# Locating the strain along [110] under uniaxial stress at which SiC (zinc blende) attains a given volume per atom

We seek the strain along [110] under uniaxial stress at which the volume per atom of SiC (zinc blende) equals 10.23 Å³ to within 0.01 Å³. The calculations use r2SCAN as implemented in GPAW. Runs are limited to -2, -1, 0, +1 and +2 %, and no intermediate settings are available.

At 0 %, the starting point, the result is 10.38 Å³. So far the value is too high. It is known that stretching a crystal usually gives it more volume. The search therefore moves to −1 %, which gives 10.31 Å³. The last two results define a straight line that meets the target at about −2.1 %. At −2 %, the nearest setting available, the value is 10.23 Å³. The deviation from the target is now within the tolerance. In all, three runs were made.